### Adjusting the strain along [010] under uniaxial stress to obtain a chosen volume per atom for WMo2Si6 (C222)

At which strain along [010] under uniaxial stress does the volume per atom of WMo2Si6 (C222) come to 13.446 Å³, within 0.010 Å³? This is determined here by calculations with TPSS, carried out in VASP 6.6.1. Runs can be performed at -1.6, -0.8, 0, +0.8 and +1.6 %, and at no settings in between.

We start at -1.6 %, where the calculation yields 13.170 Å³. At this point the result is too low. It is known that stretching a crystal usually gives it more volume. This points the search toward 0 %, where the value is 13.307 Å³. A linear estimate from the last two results places the target near +1.62 %, so the next run is at +1.6 %, the closest available setting. It yields 13.441 Å³. That value is close enough to the target of 13.446 Å³, and no further runs are needed.

For reference, the runs described so far are listed below in the order of calculation.

```
strain (%)  volume per atom (Å³)
-1.6                      13.170
0                         13.307
1.6                       13.441
```